We seek the biaxial strain in the (0001) plane that brings the band gap of TiSn2Se3S3 (P3m1) to 0.92 eV, within 0.01 eV, using HSE06 calculations in the unnamed plane-wave code. The crystal structures were relaxed beforehand with PBE+D3(BJ). Only the settings -2.25, -1.5, -0.75 and 0 % are available for calculation.

First result, at −1.5 %, is 0.73 eV.
Since the value is too low and one run cannot show the direction, the next run is at 0 %. It gives 0.92 eV.
The result lies within the tolerance around the target 0.92 eV. The search stops after two runs.